Question: which of 11 films with (11-20) faces reaches an electron affinity of 3.733 eV, within 0.090 eV? I answer it one calculation at a time, with PBEsol in VASP 6.6.1. The band gap of every candidate is already known from earlier calculations. I list them here.

| candidate | crystal structure | film | band gap (eV) |
|---|---|---|---|
| GaAlSb2(11-20) | R3m | 10.9 Å | 0.43 |
| Li2Ga2S3O(11-20) | – | 8 Å, O at the surface | 2.22 |
| AlGaAsN(11-20) | P3m1 | 10.6 Å | 0.30 |
| Al5Sb3As2(11-20) | – | 11 Å, As at the surface | 1.21 |
| K4PdPt(11-20) | R-3m | 10.7 Å | 0.91 |
| Cd2TeSe(11-20) | P3m1 | 6.7 Å | 1.71 |
| Zn5TeSe2S2(11-20) | R3m | 4.0 Å | 2.65 |
| AlGaPN(11-20) | P3m1 | 5.3 Å | 1.01 |
| MgSiN2(11-20) | P3m1 | 4.6 Å | 1.53 |
| In2AsP(11-20) | R3m | 6.3 Å | 0.45 |
| LaMg2TaO6(11-20) | R-3 | 8.4 Å | 3.32 |

I rely on a trend seen in earlier results for films with (11-20) faces: a larger band gap usually means a smaller electron affinity.

1. I start with LaMg2TaO6(11-20). Its electron affinity comes out at 2.250 eV.
2. Below target. The next choice is MgSiN2(11-20), with a smaller band gap of 1.53 eV, giving 3.628 eV.
3. The last two results, joined by a straight line, point to a band gap of about 1.39 eV. I pick Al5Sb3As2(11-20), at 1.21 eV, and get 4.025 eV.

I made three runs in total and found nothing. Judging by those results and the search rule, the wanted band gap lies between 1.21 eV and 1.53 eV. I have no untried candidate there. The closest I got was 3.628 eV, for MgSiN2(11-20).